## A crystal with the chosen electron affinity among films that contain tantalum

The question is which of 13 films that contain tantalum has an electron affinity of 3.95 eV, within 0.10 eV. The electron affinity is calculated for one candidate at a time with PBEsol in Quantum ESPRESSO 7.5. Earlier calculations provide the mean nearest-neighbour distance for all candidates, listed here.

```
candidate         crystal structure                     film  mean nearest-neighbour distance (Å)
TaInO4(001)                    P2/c                   10.3 Å                                 1.94
TaAlO4(010)                    Pbcn                   16.9 Å                                 1.86
Ba2TaBiO6(010)                 C2/m                    6.0 Å                                 2.10
TaRhO4(110)                  I4_1md                    9.5 Å                                 1.92
Ba2LaTaO6(010)                 C2/m                    6.1 Å                                 2.13
TaNO(110)                    P2_1/c                   10.5 Å                                 1.99
TaNbO5(100)                  Pmn2_1                    3.8 Å                                 1.84
MgTa2O6(100)               P4_2/mnm                    9.5 Å                                 1.91
Ta3P3Se2O13(100)                  –  10 Å, Se at the surface                                 1.70
ScTaO4(110)                  I4_1md                    4.8 Å                                 1.90
TaAgO3(11-20)                  R-3c                   10.9 Å                                 1.99
LaTaN2O(110)                   Fmmm                    5.6 Å                                 2.03
LaTaO4(001)                  P2_1/c                    7.6 Å                                 1.98
```

Among films that contain tantalum, the mean nearest-neighbour distance and the electron affinity have mostly moved in opposite directions in earlier results: where the mean nearest-neighbour distance is larger, the electron affinity is usually smaller. The search uses this as a guide. MgTa2O6(100) is calculated first and gives 4.80 eV. Too high, so I pick TaNO(110), whose mean nearest-neighbour distance is larger at 1.99 Å. Its result is 3.65 eV. A straight line through the last two results puts the target at a mean nearest-neighbour distance of about 1.97 Å. Of those left, LaTaO4(001) comes nearest (1.98 Å). It gives 1.67 eV. Against the tendency, LaTaO4(001) moved the value away from the target. Mean nearest-neighbour distance is clearly not all that counts. I continue. Since the value is too low, a smaller mean nearest-neighbour distance is needed. TaRhO4(110) has 1.92 Å and gives 6.10 eV. A linear estimate from the last two results gives a mean nearest-neighbour distance of about 1.95 Å. The closest remaining candidate is TaInO4(001) (1.94 Å). Its result is 4.00 eV. That matches the target of 3.95 eV, and the search stops after five runs.